From 8 crystals of space group R3m that contain sulfur, a crystal with a Debye temperature of 173.2 K, within 4.0 K, was sought. Each candidate was calculated individually with PET-OMat-S in UPET.

For each candidate, the mean nearest-neighbour distance was already available from earlier calculations and is listed here.

| candidate | mean nearest-neighbour distance (Å) |
|---|---|
| Be4CdTeS4 | 2.1933 |
| Mg4Hg4Se3S5 | 2.5441 |
| Mg5Hg3Se4S4 | 2.5537 |
| Cu4Se3C4SN4 | 1.5085 |
| Zn2Cd3SeS4 | 2.4816 |
| Cu3AsSe3S | 2.3362 |
| CdPb3Se2S2 | 2.9522 |
| CrCdS2 | 2.4340 |

The choice was guided by earlier results for crystals of space group R3m that contain sulfur, in which a larger mean nearest-neighbour distance mostly went with a lower Debye temperature. Starting with Zn2Cd3SeS4, we obtained 245.9 K. As the last result was too high, the search moved to a larger mean nearest-neighbour distance and took CdPb3Se2S2 (2.9522 Å), giving 175.8 K. This value agreed with the target of 173.2 K within the tolerance, and the crystal was taken as the one sought.